At which biaxial strain in the (0001) plane does the Fermi velocity of TiMoN2 (P-6m2) come to 2.109 ×10⁵ m/s? The tolerance is 0.006 ×10⁵ m/s. To answer this, I ran PBEsol calculations in VASP 6.6.1. We were limited to runs at -0.8, 0, +0.8 and +1.6 %.

A first run is made at 0 %. It gives 2.077 ×10⁵ m/s. The result is below the target. With only one run, the direction is not yet known. A second run at +0.8 % gives 2.037 ×10⁵ m/s.

Following a straight line through the last two points, the target lies near -0.64 %. The next run is therefore at -0.8 %. It gives 2.107 ×10⁵ m/s. The result matches 2.109 ×10⁵ m/s within the tolerance. So the search stops after three runs.

The table below lists all runs described above, in the order they were made.

```
strain (%)	mean Fermi velocity (×10⁵ m/s)
0	2.077
0.8	2.037
-0.8	2.107
```